Which biaxial strain in the (11-20) plane gives CdS (wurtzite) an in-plane stress of 1.017 GPa, to within 0.200 GPa? We find out by calculating with PBEsol in CP2K. Here the calculations cover -2.4, -1.2, +1.2 and +2.4 % and no other settings.

We start at +2.4 % and get 2.016 GPa. Right now we are too high. Here the physics helps: more stretching needs more tensile stress. That points us to -1.2 %, which gives -0.911 GPa.

If we draw a straight line through the last two points, it reaches the target near +1.2 %. We run the closest available setting, +1.2 %, and get 0.988 GPa. We now hit 1.017 GPa within the tolerance, which finishes the search after three runs.